Among 10 crystals that contain chromium, we looked for a density of states near the Fermi level of 0.556 states/eV per atom to within 0.020 states/eV per atom, calculating one candidate at a time with WC in SIESTA 5.4.2. All calculations started from structures that had been relaxed with PBE. Each candidate's mean atomic mass was available before the search:

```
candidate    structure  mean atomic mass (u)
SrCrPbBiSe6      F-43m                102.96
BaSrCrBiSe6      F-43m                 95.98
ZrNbCrN3          I4mm                 46.36
NbCrN           P4/nmm                 52.97
SrCaCrBiSe6      F-43m                 86.25
TiCrO4            Cmmm                 27.31
CrO2          P4_2/mnm                 28.00
CrMoN           P4/nmm                 53.98
SrCrCdBiSe6      F-43m                 93.48
KLaCr2O6        P4/mmm                 37.80
```

We used a trend from earlier results for crystals that contain chromium: those with a higher mean atomic mass mostly have a higher density of states near the Fermi level.

For CrO2, the first candidate, the result was 0.224 states/eV per atom. The result fell short of the target, so we went to CrMoN, whose mean atomic mass of 53.98 u is higher. It gave 0.558 states/eV per atom. So this was the crystal in question, found after two runs.